Aim: to find which of 11 crystals of space group Pm has a formation energy of -0.572 eV/atom, within 0.030 eV/atom. The formation energy is calculated with r2SCAN in VASP, one candidate at a time. The volume per atom of each candidate is known from earlier calculations and is listed below.

| candidate | volume per atom (Å³) |
|---|---|
| Ni3PtGe4 | 14.11 |
| Cd2HgTe3 | 35.36 |
| ZrHfTa2O8 | 11.05 |
| Cd3HgTe3S | 32.82 |
| Sn2Te2SeS | 29.95 |
| TaNbAsP | 16.65 |
| ZrPd3Si2Ge2 | 16.56 |
| Ag6AsPSe8 | 24.81 |
| TaNb3C2N2 | 11.17 |
| Ti4Ni3PtSi4 | 13.44 |
| Al5InAs6 | 23.70 |

The choice is guided by earlier results for crystals of space group Pm: in most of them, a larger volume per atom is accompanied by a higher formation energy.

The first candidate is Cd2HgTe3, and its formation energy comes out at -0.437 eV/atom. Too high. Moving to a smaller volume per atom, the search takes Cd3HgTe3S, whose volume per atom is 32.82 Å³, and obtains -0.471 eV/atom. Joining the two latest results by a straight line places the target near a volume per atom of 25.27 Å³. Ag6AsPSe8, with 24.81 Å³, is the nearest remaining candidate and yields -0.136 eV/atom. Against the rule of thumb, Ag6AsPSe8 lies further from the target than before. The volume per atom evidently does not decide the matter alone, and the search goes on. Since the value lies above the target, Al5InAs6 is chosen for its smaller volume per atom of 23.70 Å³. Its result is -0.581 eV/atom. This is the crystal that was sought, and the search ends.